Consider 13 crystals that contain germanium. Using LAK in VASP, we calculate the mean nearest-neighbour distance candidate by candidate until one reaches 1.743 Å within 0.040 Å.

We begin with the mean atomic mass, already known for each candidate and collected in the table.

| candidate | structure | mean atomic mass (u) |
|---|---|---|
| TiGeO4 | F-43m | 31 |
| Si5Ge4Sn | R3m | 55 |
| SiGeSn2 | C2/m | 85 |
| TaPtGe | P4/nmm | 150 |
| Ta2Mo2Si7Ge | P4mm | 69 |
| Si2GeSnO8 | Immm | 31 |
| TiPtSiGe | Pm | 86 |
| Ge4Sn3Pb | Amm2 | 107 |
| GeO2 | P4_12_12 | 35 |
| Zr2SiGe | Pmmm | 71 |
| KBaGeO3F | P-6m2 | 45 |
| Ti2Si3Ge | C222 | 42 |
| SiGe2 | C2/m | 58 |

Earlier results give a useful hint here. For crystals that contain germanium, a higher mean atomic mass mostly goes together with a larger mean nearest-neighbour distance, so we can use the mean atomic mass of each candidate to guide the choice.

1. We start with KBaGeO3F, for which the calculation gives 2.109 Å.
2. Since the result is too high, we choose TiGeO4, whose mean atomic mass of 31 u is lower. The calculation gives 1.765 Å.

This crystal is therefore the one we were looking for.